**Setting the lattice parameter a of GaIn2As3 (Cm) by varying the share of In replaced by Al**

We look for the share of In replaced by Al that brings the lattice parameter a of GaIn2As3 (Cm) to 4.230 Å, allowing a tolerance of 0.010 Å. The calculations use PET-OMat-S in UPET. Calculations are available only at 0, 12.5, 62.5, 75 and 100 %, so the answer has to be one of these settings.

A first calculation at 0 % yields 4.262 Å. Too high at the outermost setting: the remaining candidates all lie on one side. Moving to 12.5 %, we obtain 4.237 Å. We have thus reached 4.230 Å within the tolerance, and the search finishes here.